The question is which biaxial strain in the (001) plane brings the volume per atom of ZrTiO4 (I-4m2) to 12.650 Å³, within 0.010 Å³. Calculations with PET-OMAD-S in UPET 0.3.1 answer it. The available settings are -1.6, -0.8, 0, +0.8 and +1.6 %. No others can be run.

At 0 %, the first result is 12.723 Å³. So far the result is too high. Since stretching a crystal usually gives it more volume, the next setting is -1.6 %. It gave 12.583 Å³. Fitting a straight line to the last two points puts the target at about -0.83 %. The run at -0.8 %, the nearest option, gives 12.651 Å³. This is close enough to 12.650 Å³. The search is complete.